My aim is a crystal among 8 crystals that contain lutetium with an elastic constant C44 of 48.6 GPa, give or take 2.0 GPa. I run PET-OMAD-S calculations in UPET for one candidate after another. Earlier calculations already provide the volume per atom of each candidate. I list these values here.

```
candidate              volume per atom (Å³)
LuAuSn (half-Heusler)                 23.64
LuBi2IO4 (P4/mmm)                     17.84
Lu3ZrN4 (Pm-3m)                       12.36
LuTlSe2 (R-3m)                        26.75
LuPdSb (half-Heusler)                 22.31
LuNiSb (half-Heusler)                 19.89
LuRh2 (cubic Laves)                   16.76
LuPtSb (half-Heusler)                 22.46
```

Earlier results for crystals that contain lutetium show that those with a larger volume per atom mostly have a lower elastic constant C44, and I used this to guide my choice. Starting with Lu3ZrN4, I get 160.8 GPa for the elastic constant C44. Above target, so the next candidate is LuAuSn, with a larger volume per atom of 23.64 Å³. It gives 39.9 GPa. From a linear estimate over the last two runs, the volume per atom should be about 22.83 Å³. The closest remaining candidate is LuPtSb at 22.46 Å³, which gives 47.9 GPa. This crystal meets the target of 48.6 GPa, and I stopped the search here.